The question is which of 8 crystals of two elements has a density within 0.200 g/cm³ of 7.627 g/cm³. Calculations with HSE03 in VASP are made for one candidate after another.

For all candidates, the mean atomic mass is known in advance. It is listed in the following table.

```
candidate     structure  mean atomic mass (u)
HfC           rock salt                 95.25
BeTe        zinc blende                 68.31
NaF           rock salt                 20.99
K2S        antifluorite                 36.75
HgSe        zinc blende                139.78
SiO2              I-42d                 20.03
EuS           rock salt                 92.01
MgS            wurtzite                 28.18
```

Within crystals of two elements, earlier results show a trend. Those whose mean atomic mass is higher mostly have a density that is higher. This trend guides which candidate is taken next.

Beginning with SiO2, the calculated density is 2.224 g/cm³. A result that is too low calls for a higher mean atomic mass. The candidate EuS has 92.01 u. It yields 5.755 g/cm³. Line through the last two results: mean atomic mass ≈ 130.17 u. Nearest candidate left is HgSe at 139.78 u. It gives 7.760 g/cm³. This crystal is therefore the one that was sought.